# Search for a target density of states near the Fermi level among crystals that contain strontium

Which of 16 crystals that contain strontium has a density of states near the Fermi level of 0.084 states/eV per atom, within 0.020 states/eV per atom? To answer this, the density of states near the Fermi level is computed for each candidate in turn, with r2SCAN in GPAW 26.7.0. Before these calculations, the structures had been relaxed with PBEsol. Known values of the mean atomic mass for all candidates are given in the table.

| candidate | structure | mean atomic mass (u) |
|---|---|---|
| Ba2SrRuO6 | R-3 | 56 |
| SrNi2Ge2 | I4/mmm | 70 |
| SrZrB4C4 | P4/m | 27 |
| Sr2Cu2SiGe | Pmm2 | 67 |
| Ba4Sr | I4/m | 127 |
| SrZn2Sb2 | P-3m1 | 92 |
| Sr2TiNbO6 | P4/mmm | 41 |
| SrSi2 | I4_1/amd | 48 |
| SrHfB4C4 | P4/m | 36 |
| SrCu2As2 | I4/mmm | 73 |
| SrPtGe3 | I4mm | 100 |
| SrTl | CsCl type | 146 |
| Sr2TiMoTe6 | P-3m1 | 108 |
| Sr2Au2SiGe | Pmm2 | 112 |
| Ba2SrRuSe6 | R-3 | 94 |
| SrAl2 | cubic Laves | 47 |

Previous results for crystals that contain strontium show mean atomic mass and density of states near the Fermi level rising together in most cases, those with a higher mean atomic mass having a higher density of states near the Fermi level. This was used to direct the search. Starting with Ba2SrRuO6, the calculated value is 0.533 states/eV per atom. To lower the result, a candidate with a lower mean atomic mass is selected: SrZrB4C4 (27 u), giving 0.091 states/eV per atom. This crystal is therefore the one sought.